This entry seeks a crystal with a density of 9.01 g/cm³, within 0.20 g/cm³, among 11 crystals that contain vanadium. Each candidate is calculated in turn with LDA, using Quantum ESPRESSO.

Each candidate's mean atomic mass, known beforehand, is given in the table below.

```
candidate,structure,mean atomic mass (u)
HfTiVO6,P3m1,41
V2Sn,I4/mmm,74
NbVO4,Pmn2_1,35
Ta2VN3,P-6m2,76
V2GaO4,spinel,34
VWSi2,Pmmm,73
V3Ir,Pm-3n,86
VMoSi2C4,P3m1,31
V7Pt,Im-3m,69
VMn,CsCl type,53
VCrMo2N4,P-3m1,44
```

Earlier results for crystals that contain vanadium show that those with a higher mean atomic mass mostly have a higher density. This guides the choice of candidate.

1. The first calculation, for VCrMo2N4, yields 8.20 g/cm³.
2. With the result below the target, VMn follows, having a mean atomic mass of 53 u, which is higher. Its result is 7.92 g/cm³.
3. The value for VMn departs from the target rather than approaching it, so the mean atomic mass is only a partial guide. With the result below the target, V7Pt follows, having a mean atomic mass of 69 u, which is higher. Its result is 9.02 g/cm³.

This crystal meets the target within the tolerance and is the one sought, found after three runs.